The density of SrTi2PbO6 (P4/mmm) depends on the biaxial strain in the (001) plane. We look for the biaxial strain in the (001) plane at which it equals 6.596 g/cm³, within 0.020 g/cm³. All runs use r2SCAN in the unnamed code. The calculations are limited to the settings -2.4, -1.2, 0, +1.2 and +2.4 %.

A first calculation at -2.4 % yields 6.906 g/cm³. Physics helps here: stretching a crystal usually lowers its density. The current value is too high. So we move to -1.2 %. Its result is 6.804 g/cm³. A straight line through the last two runs reaches the target at about +1.2 %. The nearest available setting is +1.2 %. It gives 6.597 g/cm³. That is close enough to 6.596 g/cm³. No further run is needed.